We look for a formation energy of -1.728 eV/atom, within 0.090 eV/atom, among 10 crystals of space group Amm2. Each candidate is calculated separately. The method is PBEsol, the unnamed program.

The known values of the mean atomic mass are these:

```
candidate	mean atomic mass (u)
NaZr2FeO6	35.73
K2TiWO6	40.59
In3Ni5AgAu7	132.79
MnCoNi6	58.25
Fe3Ni5Pt8	126.35
AlWSeS3	64.33
Y2Mn2AlSb	72.74
HfNb3CN3	63.91
KLaRu2O6	47.61
Al2In2As3P	67.42
```

Among crystals of space group Amm2, a higher mean atomic mass mostly goes with a higher formation energy. Earlier results show this. It guides our choice.

First we calculate NaZr2FeO6. Its formation energy is -2.383 eV/atom. The result is too low. A crystal with a higher mean atomic mass should help. We choose MnCoNi6, at 58.25 u, and get -0.007 eV/atom. Linear estimate puts the mean atomic mass at about 41.94 u, so K2TiWO6 (40.59 u) is next. It gives -2.443 eV/atom. A linear estimate through the two most recent results gives a mean atomic mass of about 45.77 u. Of the candidates still available, KLaRu2O6 lies nearest at 47.61 u, and its result is -1.734 eV/atom. So this is the crystal we were looking for.